This entry records a search among 13 crystals that contain lithium for one with a band gap of 0.876 eV, within 0.200 eV. Candidates are calculated one after another with r2SCAN, using the unnamed code. The mean nearest-neighbour distance of each candidate, known from earlier calculations, is listed below.

```
candidate	mean nearest-neighbour distance (Å)
LiMgAuSn (F-43m)	2.87
Li3TaO4 (Pmn2_1)	1.89
LiInAg6O4 (R-3m)	2.02
Li5MoAsPN (Pmmm)	2.18
LiMg2P2 (I4/mmm)	2.71
LiMg (CsCl type)	2.97
Li2BrCl (P3m1)	2.41
CaLi2Ag3 (P-3m1)	2.75
NaLiLa2Ti4O12 (I4/mmm)	2.08
Li2CuO2 (Immm)	1.94
CaLiMg3B3N6 (R-3m)	1.68
LiCuS (P4/nmm)	2.41
Li4Zn4AsP3 (P-43m)	2.48
```

Candidates are picked using a trend seen in earlier results for crystals that contain lithium, where a larger mean nearest-neighbour distance mostly goes with a smaller band gap.

The search starts with Li5MoAsPN, which gives 0.000 eV. Too low, so LiInAg6O4 is chosen next for its smaller mean nearest-neighbour distance of 2.02 Å. Its result is 0.765 eV. The search is complete after two runs, as this is the crystal sought.